## Matching a chosen maximum gap near the Fermi level within a set of point defects in crystals that contain silicon

Goal of this workflow: among 13 point defects in crystals that contain silicon, find one whose maximum gap near the Fermi level is within 0.1 eV of 1.6 eV. The candidates are calculated one at a time in the unnamed code at the r2SCAN level.

For reference, the candidates and their changes in volume per atom from earlier calculations are:

```
candidate  crystal structure                      defect  change in volume (%)
Mg2SiO4               Cmc2_1  Sb-doped, cell of 42 atoms                  5.24
Si7Ge3                  Imm2                    16.7% As                 −0.39
Si4GeSnC4                I-4  Bi-doped, cell of 40 atoms                  1.75
ZrSiO4              I4_1/amd  Bi-doped, cell of 48 atoms                  3.73
Si7Ge4Sn                  Cm  Sb-doped, cell of 24 atoms                  1.74
MnSiN2                Pna2_1  Ga-doped, cell of 32 atoms                  0.85
SiGeO4                    C2                    12.5% Al                  1.64
CdSiP2                 I-42d                      10% Zn                 −1.10
Si13Sn                    R3   B-doped, cell of 28 atoms                 −3.06
Si3SnO8                 Immm  Ag-doped, cell of 48 atoms                  2.97
Si5GeN8                   Pm   S-doped, cell of 42 atoms                  2.61
ZnSiO3                  Imm2                     8.33% N                  1.06
SiGe3                  P-4m2  Ga-doped, cell of 64 atoms                  0.23
```

Among point defects in crystals that contain silicon, a larger change in volume per atom has mostly gone with a larger maximum gap near the Fermi level in earlier results, and the search uses this to choose candidates.

We start with SiGeO4 with 12.5% Al, which gives 4.4 eV. The result is above the target. Next is B-doped Si13Sn, whose change in volume per atom is smaller at −3.06 %, and it comes out at 0.6 eV. From the last two results, a linear estimate gives a change in volume per atom of about −1.82 %. CdSiP2 with 10% Zn, at −1.10 %, is the closest remaining candidate, and the calculation gives 1.6 eV. That matches 1.6 eV within the tolerance, so this crystal is the one, found after three runs.